Setting the band gap of NaLiS (half-Heusler) by share of Na replaced by Ag

Which share of Na replaced by Ag gives NaLiS (half-Heusler) a band gap of 0.52 eV? A deviation of up to 0.10 eV is accepted. The band gap is calculated with PBE in CP2K 2026.2. Calculations can be done for 0, 25, 50, 75 and 100 % and for no other setting.

Start at 75 %. This gives 1.03 eV.

The result lies above the target. Which way to move is not yet clear, so a second run follows at 25 %. It gives 2.18 eV.

A straight line through the last two runs reaches the target near 97 %. The nearest available setting is 100 %, which gives 0.49 eV.

This meets the target, 0.52 eV, within the tolerance. The search took three runs.

The table lists all runs in the order they were made.

| share replaced (%) | band gap (eV) |
|---|---|
| 75 | 1.03 |
| 25 | 2.18 |
| 100 | 0.49 |